The aim is to find, among 11 crystals that contain potassium, one whose shear modulus is 5 GPa within 1 GPa. Candidates are done one at a time, with PBE in SIESTA 5.4.2. Earlier calculations give the mean nearest-neighbour distance for each candidate. They are listed below.

```
candidate                 mean nearest-neighbour distance (Å)
K4SnTe4 (P-43m)                                        3.1111
K2O (antifluorite)                                     2.7886
KLi2AuO2 (I4mm)                                        2.1243
KZnF3 (cubic perovskite)                               2.2371
KNa (CsCl type)                                        4.0687
RbK3H4 (Pm-3m)                                         2.9031
K2LiSb (Cmcm)                                          3.1571
KF (rock salt)                                         2.7059
KMnF3 (cubic perovskite)                               2.2838
KYF4 (R-3m)                                            2.3222
KCoF3 (cubic perovskite)                               2.2146
```

For crystals that contain potassium, earlier results link mean nearest-neighbour distance and shear modulus. A larger mean nearest-neighbour distance usually comes with a lower shear modulus. The next candidate is chosen on this basis.

The first calculation, for KCoF3, gives 31 GPa.

Since this exceeds the target, the search moves to a larger mean nearest-neighbour distance. K4SnTe4 has 3.1111 Å and gives 5 GPa.

This is the crystal sought. The search took two runs.